This entry looks for the biaxial strain in the (0001) plane at which InAlN2 (P3m1) has a density of 5.406 g/cm³, within 0.009 g/cm³. The runs use PBEsol in VASP. Runs are available only at -0.8, 0, +0.8 and +1.6 %.

The first calculation is done at 0 %. It gives 5.463 g/cm³. The last result was too high. The choice of the next setting follows from the fact that stretching a crystal usually lowers its density. That setting is +0.8 %. It yields 5.402 g/cm³.

This is within the tolerance of the target. The search ends. The setting for exactly 5.406 g/cm³ is about +0.748 %, by interpolation between runs.